I looked for the pressure at which the maximum atomic spin moment of ReWSe3S (P3m1) reaches 0.773 μB, within 0.020 μB, by calculating it with r2SCAN+rVV10 in VASP 6.6.1. The structures used here are those obtained from an earlier relaxation with PBE+D3(BJ). Only 0, 1, 2 and 4 GPa can be used as settings.

I started at 0 GPa, which gives 0.842 μB. First run: an extreme setting, and the value is too high. There is nothing further out in that direction, so the search moves the other way. 1 GPa gives 0.770 μB. This is within the tolerance of the target, so I stopped the search here. By interpolation between the runs, the value of exactly 0.773 μB corresponds to roughly 0.96 GPa.